**Tuning the volume per atom of AlInTeSe (P3m1) by biaxial strain in the (0001) plane**

Target: volume per atom of AlInTeSe (P3m1) equal to 30.488 Å³, tolerance 0.050 Å³. Variable: biaxial strain in the (0001) plane. Method: rev-vdW-DF2. Program: VASP. Runs are available only at the following settings: -0.8, 0, +0.8 and +1.6 %.

At +0.8 %, the calculated value is 30.825 Å³. Because stretching a crystal usually gives it more volume, and the value obtained so far is too high, the search moves to -0.8 %. This run gives 30.142 Å³. A straight line through the last two runs reaches the target at about +0.01 %. The nearest available setting is 0 %, which gives 30.485 Å³. The result agrees with the target of 30.488 Å³ within the tolerance. The search is complete after three runs.